Searching crystals of space group Cmmm for a given formation energy

Among 8 crystals of space group Cmmm, I look for one with a formation energy of -1.1848 eV/atom, allowing 0.0600 eV/atom either way. Each candidate is calculated separately with PBEsol in CP2K. The table shows the volume per atom of the candidates, taken from earlier calculations.

| candidate | volume per atom (Å³) |
|---|---|
| TaRuO4 | 11.050 |
| ZrHf2N | 17.222 |
| Re2MoO9 | 14.588 |
| TaAlO4 | 10.334 |
| AlWO4 | 9.938 |
| NbRuO4 | 11.121 |
| Ge3SnTe4 | 27.974 |
| VRuO4 | 9.963 |

Earlier results for crystals of space group Cmmm show that those with a larger volume per atom mostly have a higher formation energy. I use this to guide my choice.

1. I start with NbRuO4, whose formation energy comes out as -1.8591 eV/atom.
2. Since the value is too low, I choose a crystal with a larger volume per atom, namely ZrHf2N at 17.222 Å³. Its result is -1.1541 eV/atom.

That matches the target of -1.1848 eV/atom, and I stop after two runs.